One candidate at a time, PBE runs in VASP 6.6.1 look for a crystal among 11 crystals of the Cu3Au type that contain gallium with a lattice parameter a of 4.22 Å, within 0.03 Å. The table gives the known mean atomic mass for every candidate.

| candidate | mean atomic mass (u) |
|---|---|
| LuGa3 | 96.0 |
| La3Ga | 121.6 |
| Ga3Pb | 104.1 |
| Ga3Ge | 70.4 |
| GaNi3 | 61.5 |
| YGa3 | 74.5 |
| LiGa3 | 54.0 |
| SrGa3 | 74.2 |
| ScGa3 | 63.5 |
| GaPd3 | 97.2 |
| GaCu3 | 65.1 |

For crystals of the Cu3Au type that contain gallium, earlier results suggest that the lattice parameter a is mostly larger where the mean atomic mass is higher, so the choice follows the mean atomic mass.

Starting with SrGa3, the calculated lattice parameter a is 4.53 Å. This is too high. The next candidate should have a lower mean atomic mass. LiGa3, at 54.0 u, gives 4.08 Å. From the last two results, a straight line points to a mean atomic mass near 60.3 u. GaNi3 is nearest among those left, with 61.5 u, and gives 3.58 Å. The result for GaNi3 moved away from the target, against the rule of thumb, so mean atomic mass is not all that counts. The search goes on. To go up, the next choice is Ga3Ge, whose mean atomic mass of 70.4 u is higher. It gives 4.25 Å. This crystal is the one the search was looking for.